At which biaxial strain in the (001) plane does AlCo3 (Cu3Au type) have a magnetocrystalline anisotropy per volume of 0.0 MJ/m³, within 0.1 MJ/m³? To find out, we run PBEsol calculations in GPAW 26.7.0 at several settings. Here the available settings are -1.5, 0, +1.5 and +3 %, and results exist for no others.

The search opens with a run at +3 %, which gives 0.4 MJ/m³.

We started at one end of the available settings, and the value there is too high. Only the settings on the opposite side can help, so the next run uses +1.5 % and yields 0.3 MJ/m³.

The last step went the right way but not far enough, so the next run is at −1.5 %, further on. It gives -0.5 MJ/m³.

Taking the last two runs as points on a straight line puts the target at roughly +0.4 %. Running at 0 %, as near to that as the settings allow, gives 0.0 MJ/m³.

This is within the tolerance, so the search ends here after four runs.